Among 11 films with (001) faces, a crystal with an electron affinity of 2.5 eV, within 0.1 eV, is sought. Each candidate is calculated in turn with PBE using ABINIT. The band gap of each candidate is known from earlier calculations and is listed below.

| candidate | crystal structure | film | band gap (eV) |
|---|---|---|---|
| RbH(001) | rock salt | 9.0 Å | 2.70 |
| LiAlO2(001) | P4_12_12 | 6.3 Å | 3.82 |
| Rb2KF3(001) | – | 8 Å, Rb at the surface | 4.69 |
| CaMgS2(001) | – | 10 Å, Ca at the surface | 2.60 |
| Si(001) | diamond | 5.5 Å, H-capped | 2.02 |
| Cs2CdF4(001) | I4/mmm | 7.4 Å | 4.04 |
| Si2SnO6(001) | – | 8 Å, Sn at the surface | 0.23 |
| BaS(001) | rock salt | 16.1 Å | 2.09 |
| GaN(001) | rock salt | 8.5 Å | 0.24 |
| KI(001) | rock salt | 14.4 Å | 3.91 |
| MgS(001) | – | 10 Å, Mg at the surface | 2.91 |

In earlier results for films with (001) faces, the electron affinity is mostly smaller when the band gap is larger. This relation is used to select the next candidate.

First, Si(001) is calculated. Its electron affinity is 3.4 eV. With the result too high, the search turns to a larger band gap. MgS(001), with 2.91 eV, gives 2.7 eV. The result is too high. The next candidate, LiAlO2(001), has a larger band gap (3.82 eV) and gives 2.5 eV. This matches the target within the tolerance, so this crystal is the one sought.